Finding the biaxial strain in the (0001) plane at which WMoS4 (P-6m2) reaches a target maximum zone-centre phonon frequency without LO shift

At which biaxial strain in the (0001) plane does the maximum zone-centre phonon frequency without LO shift of WMoS4 (P-6m2) come to 477 cm⁻¹, within 1 cm⁻¹? This was determined from PBE+D3(BJ) calculations in VASP 6.6.1. Only the settings -2.4, -1.2, 0, +1.2 and +2.4 % are accessible in the present set of runs.

The first run, at 0 %, gives 467 cm⁻¹. The value falls short of the target, and with a single run the direction is unknown. At +1.2 %, a second calculation gives 462 cm⁻¹.

From a straight line through the two most recent points, the target lies at roughly -2.4 %. At -2.4 %, the closest setting available, we obtain 476 cm⁻¹. The result agrees with the target of 477 cm⁻¹ within the tolerance, so the search stopped here.